## Dependence of the density of ZrHf2SnO8 (P1) on strain along [001] under uniaxial stress

This section determines the strain along [001] under uniaxial stress for which the density of ZrHf2SnO8 (P1) is 8.21 g/cm³ within 0.01 g/cm³. All runs use r2SCAN in VASP 6.6.1. Runs are available at 0, +0.8, +1.6 and +2.4 % and at no intermediate or further settings.

At 0 %, the first calculation gives 8.24 g/cm³. Because stretching a crystal usually lowers its density, a value that is too high indicates which side to search. The next setting was +0.8 %, and the result was 8.21 g/cm³. This is sufficiently close to the target of 8.21 g/cm³, so the search ends after two runs.